A numerical search through films with (001) faces that contain iron for a wanted maximum atomic spin moment

Which of 10 films with (001) faces that contain iron has a maximum atomic spin moment of 2.98 μB, within 0.03 μB? I calculate the maximum atomic spin moment candidate by candidate with PBE in FLEUR. The table below lists the density of states near the Fermi level of each candidate, taken from earlier calculations.

| candidate | crystal structure | film | DOS within 0.2 eV of the Fermi level (states/eV per atom) |
|---|---|---|---|
| FeCo2Ni2Ru(001) | – | 12 Å, Ru at the surface | 1.26 |
| Fe2NiRu2(001) | – | 7 Å, Ru at the surface | 1.64 |
| Fe2Ni(001) | I4/mmm | 5.6 Å | 1.03 |
| Mn2Fe2Ni(001) | – | 7 Å, Mn at the surface | 0.87 |
| MnFe2(001) | Fmmm | 12.1 Å | 1.23 |
| Fe(001) | bcc | 17.0 Å | 1.07 |
| FeCo(001) | Imma | 16.1 Å | 0.75 |
| Ta2Fe(001) | – | 10 Å, Fe at the surface | 1.55 |
| Fe4Ni(001) | – | 7 Å, Fe at the surface | 1.30 |
| FeCo2Ni2Pd(001) | – | 12 Å, Pd at the surface | 1.04 |

I guide the choice by a trend seen in earlier results for films with (001) faces that contain iron: those with a higher density of states near the Fermi level mostly have a smaller maximum atomic spin moment.

For the first candidate, Fe4Ni(001), the result is 2.89 μB. The last value is too low. I continue with MnFe2(001), whose density of states near the Fermi level of 1.23 states/eV per atom is lower, and get 2.33 μB. With MnFe2(001), the value moved away from the target. This shows that the density of states near the Fermi level is not the only thing that counts. I continue. Since the result falls short of the target, I choose Mn2Fe2Ni(001), with a lower density of states near the Fermi level of 0.87 states/eV per atom. It yields 3.72 μB. The linear estimate points to a density of states near the Fermi level of about 1.06 states/eV per atom. I take Fe(001), whose density of states near the Fermi level of 1.07 states/eV per atom is nearest among the remaining ones, and get 2.96 μB. That matches the target of 2.98 μB within the tolerance, and I stop after four runs.